Finding a target surface energy among films that contain vanadium

The task: find, among 13 films that contain vanadium, a crystal whose surface energy is 0.56 J/m², within 0.04 J/m². Each candidate gets its own CHGNet 0.3.0 calculation in the chgnet package. Earlier calculations give the mean nearest-neighbour distance of each candidate:

| candidate | crystal structure | film | mean nearest-neighbour distance (Å) |
|---|---|---|---|
| VCrP2(010) | Imm2 | 6.3 Å | 2.3347 |
| VPt3(111) | Cu3Au type | 6.7 Å | 2.6941 |
| V2BC(110) | P4/mmm | 6.3 Å | 2.0301 |
| TaVCdO6(010) | Cm | 3.7 Å | 1.8428 |
| VO2(001) | rutile | 4.3 Å | 1.8224 |
| TiVO4(100) | I-4m2 | 3.8 Å | 1.8550 |
| Ca2VN3(001) | C2/c | 11.5 Å | 1.9945 |
| Li2VAlO4(100) | Pmmn | 4.0 Å | 1.8681 |
| V2ZnAl(110) | P4/mmm | 5.5 Å | 2.5508 |
| Hf2VRh(110) | P4/mmm | 6.8 Å | 2.7685 |
| V2O5(010) | Pmmn | 5.8 Å | 1.7286 |
| GdVO4(110) | I4_1/amd | 10.3 Å | 1.8344 |
| TaVO5(010) | P2_1/m | 9.3 Å | 1.8007 |

For films that contain vanadium, earlier results link a larger mean nearest-neighbour distance to a higher surface energy in most cases. We let this steer the search. We start with TiVO4(100), whose surface energy comes out at 0.36 J/m². That is too low, so we turn to a crystal with a larger mean nearest-neighbour distance: V2BC(110), with 2.0301 Å. It gives 1.46 J/m². Linear estimate: a mean nearest-neighbour distance of about 1.8868 Å. Among the remaining crystals, Li2VAlO4(100) (1.8681 Å) comes nearest, and its result is 0.40 J/m². The value is too low. Next comes Ca2VN3(001), whose mean nearest-neighbour distance of 1.9945 Å is larger, and it gives 0.57 J/m². So this is the crystal we want. The search takes four runs in total.